To establish the strain along [0001] under uniaxial stress that gives LaYAl2O6 (R32) a mean nearest-neighbour distance of 1.9827 Å, within 0.0004 Å, a series of PBEsol calculations is run in VASP 6.6.1. Calculations are available only at -1.2, 0, +1.2 and +2.4 %.

A first calculation at +1.2 % yields 1.9857 Å. Because stretching a crystal usually moves its atoms apart, a value that is too high points to −1.2 % as the next setting. This run gives 1.9804 Å. A linear estimate from the last two runs places the target at about −0.2 %. The run is made at 0 %, the nearest available setting, and gives 1.9829 Å. This is within the tolerance of the target, and the search ends here.